This section determines the pressure that gives ZrHfSi2 (Pmmn) a lattice parameter c of 4.7787 Å, within 0.0200 Å, from PBEsol calculations in VASP. The available settings are limited to 0, 1.5, 3 and 6 GPa.

At 1.5 GPa, the first calculation yields 4.7297 Å. So far the result is too low. From physics, pressure usually shortens the lattice parameters. This points to 0 GPa, and the run gives 4.7736 Å. The result meets the target of 4.7787 Å within the tolerance, so the search stops after two runs.